This page records a search among 12 crystals of space group P31m for a Young's modulus of 93 GPa, with a tolerance of 10 GPa. Each candidate is calculated in turn with PET-OMAD-S in UPET 0.3.1. Earlier calculations provide the volume per atom for every candidate, shown here.

| candidate | volume per atom (Å³) |
|---|---|
| Cd6SeS5 | 25.3 |
| Cd3Hg3Te2SeS3 | 28.6 |
| Al5InP6 | 21.2 |
| Zn6Te5S | 26.4 |
| Cd6TeSe2S3 | 27.3 |
| Sr3Al6InCd2Sb3 | 27.1 |
| In6PN5 | 16.9 |
| Cd5HgTe6 | 34.3 |
| AlGa2In3P6 | 22.8 |
| Hf3W3C5N | 11.3 |
| TaVCN | 9.8 |
| Al3Ga5InSb3As6 | 25.2 |

Among crystals of space group P31m, a larger volume per atom has mostly gone with a lower Young's modulus in earlier results. We use this to choose the next candidate. The first candidate is Cd6TeSe2S3, and its Young's modulus comes out as 40 GPa. The result is too low. Choosing a smaller volume per atom, we take Cd6SeS5, whose volume per atom is 25.3 Å³, and get 44 GPa. This is below the target, so we move to a crystal with a smaller volume per atom, namely AlGa2In3P6 (22.8 Å³), which gives 89 GPa. That matches the target of 93 GPa, and the search stops after three runs.